At which thickness of a hydrogen-capped film with (0001) faces does the minimum direct gap of C (P6_3/mmc) come to 2.438 eV, within 0.020 eV? Calculations with PBE in GPAW answer the question. A prior relaxation with PBEsol provides the crystal structures for these calculations. A run is possible at 6.2, 10.4, 14.6 and 18.7 Å, and at no setting in between or beyond.

A first run at 14.6 Å returns 2.314 eV.
Too low, but one run leaves the direction unknown. We therefore run at 6.2 Å, which yields 2.582 eV.
Since the results at 6.2 Å and 14.6 Å bracket the target, we run at 10.4 Å, which lies in between, and obtain 2.425 eV.
The target, 2.438 eV, is reached within the tolerance, and the search stops.